Dependence of the minimum direct gap of Mg3TeSe2 (P3m1) on biaxial strain in the (0001) plane

The aim is to find the biaxial strain in the (0001) plane at which the minimum direct gap of Mg3TeSe2 (P3m1) reaches 2.77 eV, within 0.01 eV. Calculations with mBJ in VASP are used to answer this. For the relaxation of the structures, which was done first, PBEsol was used. Because the runs were restricted to -1.5, -0.75, 0, +0.75 and +1.5 %, intermediate settings are not considered here.

Starting at 0 %, the calculation returns 2.85 eV. Too high a value after one run leaves the direction open, so -1.5 % is tried next and gives 2.77 eV. The result is close enough to the target value of 2.77 eV, so the search ends after two runs.